# Search over strain along [001] under uniaxial stress for a given mean nearest-neighbour distance of SiGe (zinc blende)

This section determines, by r2SCAN calculations in the unnamed code, the strain along [001] under uniaxial stress that brings the mean nearest-neighbour distance of SiGe (zinc blende) to 2.393 Å with a tolerance of 0.001 Å. Calculations can be run only at the following settings: -3.6, -2.4, -1.2 and 0 %.

Run one is made at 0 % and gives 2.401 Å. The value so far is too high. Since stretching a crystal usually moves its atoms apart, the next setting lies on the side this indicates, and −2.4 % gives 2.393 Å. This falls within tolerance, so the search is complete after two runs.